Screening of crystals of space group Pm-3m for Young's modulus

The task is to identify which of 12 crystals of space group Pm-3m has a Young's modulus of 140.1 GPa, within 10.0 GPa. The Young's modulus is calculated for one candidate at a time with MACE-MPA-0 in MACE.

For each candidate, the volume per atom is already known from previous calculations and is listed below.

```
candidate    volume per atom (Å³)
ScSn3As4                   23.354
ZrTi3N4                    10.397
Li8Cd4Pd3Sn                16.361
Ti4O                       13.845
Sc3AlN4                    10.879
Ca3CO                      19.297
Mg3ZnO4                     9.788
Sc3BBi                     20.485
Sr3SnO                     27.488
MgCd3O4                    12.850
GaFe3N                     10.613
SnPb3Te4                   34.755
```

Earlier results for crystals of space group Pm-3m show that those with a larger volume per atom mostly have a lower Young's modulus. This guides the choice of the next candidate.

A first calculation, for Sr3SnO, gives 87.4 GPa.

To raise the result, the next crystal has a smaller volume per atom: Sc3BBi, at 20.485 Å³. Its calculation gives 119.6 GPa.

The linear estimate based on the last two results corresponds to a volume per atom of approximately 16.027 Å³. The next candidate is therefore Li8Cd4Pd3Sn, with 16.361 Å³, which gives 36.3 GPa.

Contrary to the rule of thumb, the result for Li8Cd4Pd3Sn is further from the target than before. This shows that the volume per atom is not all that matters, and the search goes on. Since the result falls short of the target, the next candidate should have a smaller volume per atom. This is Mg3ZnO4 (9.788 Å³), which gives 247.1 GPa.

A straight line through the last two results puts the target at a volume per atom of about 13.124 Å³. Of the remaining candidates, MgCd3O4 comes nearest (12.850 Å³), and it gives 135.9 GPa.

This is the crystal that was sought, and the search ends.